Screening crystals of space group P4/mmm that contain tungsten for a target Debye temperature

Which of these 12 crystals of space group P4/mmm that contain tungsten has a Debye temperature of 409.7 K, within 6.0 K? I calculated the Debye temperature one candidate at a time with PBEsol in the unnamed plane-wave code. Earlier calculations give the mean nearest-neighbour distance of every candidate, listed below.

```
candidate  mean nearest-neighbour distance (Å)
NbWSi4                                   2.634
Al5RuW2                                  2.682
Ti2CoW                                   2.618
RuW                                      2.726
RhW                                      2.725
AlIr2W                                   2.625
Al5CuRuW                                 2.615
Al6CuW                                   2.711
AlRh2W                                   2.604
TiAlW2                                   2.663
AlCo2W                                   2.475
NbW3                                     2.753
```

Past results on crystals of space group P4/mmm that contain tungsten point one way. A larger mean nearest-neighbour distance usually comes with a lower Debye temperature, and that helps decide what to try.

I started with RhW, which gives a Debye temperature of 439.0 K.

The result is above the target, so the next candidate should have a larger mean nearest-neighbour distance. NbW3 has 2.753 Å and comes out at 365.9 K.

A linear estimate from the two most recent results suggests a mean nearest-neighbour distance of approximately 2.736 Å. The nearest remaining candidate is RuW, with 2.726 Å, which yields 408.1 K.

This result fits, so this crystal is the answer and the search ends.